Which of 9 crystals with the zinc-blende structure attains a band gap of 1.1 eV, within a tolerance of 0.1 eV? Candidates are calculated in turn, at the PBE0 level in PySCF. The crystal structures had previously been relaxed with LDA.

For each candidate, the mean atomic mass is available beforehand, as shown below.

```
candidate,mean atomic mass (u)
GaSb,96
InAs,95
GeC,42
AlSb,74
SiC,20
HfC,95
GaAs,72
InSb,118
CdSe,96
```

The choice is guided by earlier results for crystals with the zinc-blende structure, in which the band gap is mostly smaller where the mean atomic mass is higher.

For CdSe, the first crystal calculated, the band gap is 2.0 eV. To lower the result, a candidate with a higher mean atomic mass is needed, and InSb (118 u) is calculated next, giving 1.0 eV. This is the crystal that was sought, and the search ends after two runs.